Which of the 15 crystals of four elements reaches a band gap of 2.6 eV, within 0.1 eV? To answer this, PBEsol calculations in VASP 6.6.1 are run for one candidate at a time. Known in advance, the mean atomic mass of the candidates is shown below.

```
candidate	structure	mean atomic mass (u)
Mg4Ni3AgSb4	P-43m	72
Zn4CdCoAu2	R-3m	103
Al2GaAsP2	Imm2	43
Au2GeSbP	Amm2	124
Sr4RuSbO8	C2/m	50
LaAlGaSb3	P3m1	100
CsYBr2Cl2	R3m	75
Zr2HfTiO8	R-3m	45
Ga4InBi3P2	R3m	108
ZrSiGe2O8	C2/m	33
Sc2AlBiO6	Cm	42
Zn4PC4N7	P1	27
AlIn4As3N2	Cm	74
InAg3Au3Sn	P3m1	144
NaGaGe2O6	C2/c	33
```

Earlier results for crystals of four elements show that those with a higher mean atomic mass mostly have a smaller band gap, and this guides the choice. Starting with Zr2HfTiO8, the calculation gives 2.0 eV. This is too low, so a crystal with a lower mean atomic mass is next: Zn4PC4N7, with 27 u. It gives 2.6 eV. This crystal is the one the search was looking for, found after two runs.